Looking for an effective hole mass of 0.58 mₑ within 0.03 mₑ among 10 crystals that contain sulfur, calculating one candidate at a time with PBE in Quantum ESPRESSO. The table below gives the minimum direct gap of each candidate, taken from earlier calculations.

```
candidate,structure,minimum direct gap (eV)
AlInS3,R32,1.47
Zn8Te3Se4S,P3m1,0.31
Y2Se2S,P-6m2,1.66
Li2CuTeS3I,Cm,1.23
Na2CdAu4S4,Ibam,1.90
Pb8Te3Se4S,P3m1,1.00
SiGeS4,I-4,2.51
CdPb2S3,P-3m1,0.70
Mg4ZnS5,C2/m,2.11
ZnS,wurtzite,2.08
```

Earlier work on crystals that contain sulfur suggests a rule of thumb: where the minimum direct gap is larger, the effective hole mass is mostly larger too. We follow it here. First candidate: Y2Se2S, with an effective hole mass of 0.30 mₑ. Too low, so we chose Mg4ZnS5, with a larger minimum direct gap of 2.11 eV. It gives 0.64 mₑ. The linear estimate points to a minimum direct gap of about 2.03 eV. Closest among the rest is ZnS, with 2.08 eV. Result: 0.43 mₑ. Wrapping up the search here. None of the candidates we haven't tried has a minimum direct gap between 2.08 eV and 2.11 eV, which is where the results so far and the guiding rule say the wanted crystal should be. Mg4ZnS5 came closest with 0.64 mₑ.